## Adjusting the density of Ni2Pd2Si3Ge (Pm) by varying the biaxial strain in the (010) plane

The question here is which biaxial strain in the (010) plane gives Ni2Pd2Si3Ge (Pm) a density of 7.319 g/cm³, to within 0.005 g/cm³. Calculations with r2SCAN, run in GPAW, are used to answer it. We can perform runs at -0.75, 0, +0.75 and +1.5 %, but at no other settings.

A first calculation at +1.5 % returns 7.269 g/cm³.

The present result is too low, and stretching a crystal usually lowers its density. This points to +0.75 % as the next setting. There the value comes out at 7.282 g/cm³.

A straight line through the last two runs reaches the target at about -1.38 %. The nearest available setting is -0.75 %, which gives 7.364 g/cm³.

A linear estimate from the last two points puts the target near +0.07 %, so the run is made at 0 %, the closest setting available, and gives 7.319 g/cm³.

The result lies close enough to the target of 7.319 g/cm³, and the search stops after four runs.